## Substitution energy across sulfur-doped crystals: search for a target value

I wanted to find which of 14 sulfur-doped crystals has a substitution energy of 1.23 eV, within 0.20 eV, calculating the substitution energy for one candidate at a time with r2SCAN in the unnamed plane-wave code.

The change in volume per atom of each candidate is known from earlier calculations and is listed below.

| candidate | crystal structure | defect | change in volume (%) |
|---|---|---|---|
| GaAlP2 | R3m | S-doped, cell of 28 atoms | 0.39 |
| Cu2ZnSnSe4 | I-4 | S-doped, cell of 40 atoms | -0.79 |
| Cu2GeO4 | I4_1/amd | S-doped, cell of 28 atoms | 6.18 |
| BaCu4As2 | R-3m | S-doped, cell of 28 atoms | -0.65 |
| Ba3SrH6Se12N2 | P-6 | S-doped, cell of 24 atoms | -0.71 |
| SiO2 | P6_322 | S-doped, cell of 36 atoms | 1.65 |
| Ga2HgSe4 | I-4 | S-doped, cell of 35 atoms | -0.64 |
| Ag4TeSe5 | I4/m | S-doped, cell of 30 atoms | -0.50 |
| YBi2BrO4 | P4/mmm | S-doped, cell of 32 atoms | -1.47 |
| CaNi4O8 | R-3m | S-doped, cell of 26 atoms | 1.37 |
| ZrSiO4 | I4_1/a | S-doped, cell of 24 atoms | 5.12 |
| Al7As5P2 | R3m | S-doped, cell of 42 atoms | -0.70 |
| GaCuO2 | Pna2_1 | S-doped, cell of 32 atoms | 3.43 |
| SrBi2O6 | P-31m | S-doped, cell of 27 atoms | 3.30 |

I guide the choice by a trend seen in earlier results for sulfur-doped crystals: those with a larger change in volume per atom mostly have a higher substitution energy.

1. I started with S-doped BaCu4As2 and obtained -0.29 eV.
2. To bring the value up, I picked S-doped CaNi4O8, with a larger change in volume per atom (1.37 %), and got 1.17 eV.

With this result inside the tolerance, I have found the crystal, after two runs.